# Candidates among crystals of space group R3m that contain tin for a chosen mean nearest-neighbour distance

Which of 10 crystals of space group R3m that contain tin has a mean nearest-neighbour distance of 2.433 Å, to within 0.020 Å? Each candidate is calculated in turn with GFN1-xTB in tblite. The mean atomic mass of each candidate is already known and is listed below.

| candidate | mean atomic mass (u) |
|---|---|
| Ge5Sn4C | 85 |
| Si6Sn | 41 |
| TaSi8SnC10 | 32 |
| Si3Ge2SnC2 | 47 |
| Ge7Sn3 | 86 |
| Si8SnC | 36 |
| TiSi8SnC10 | 26 |
| Si9Sn7 | 68 |
| Si3Ge4Sn3 | 73 |
| Ge5Sn2C | 77 |

In earlier results for crystals of space group R3m that contain tin, those with a higher mean atomic mass have mostly had a larger mean nearest-neighbour distance. This trend, which holds for crystals of space group R3m that contain tin, is used to guide the choice.

The first candidate is Si8SnC, with a mean nearest-neighbour distance of 2.287 Å.

Since this lies below the target, the next candidate is Si6Sn, with a higher mean atomic mass of 41 u. It gives 2.446 Å.

That matches the target of 2.433 Å, and the search stops after two runs.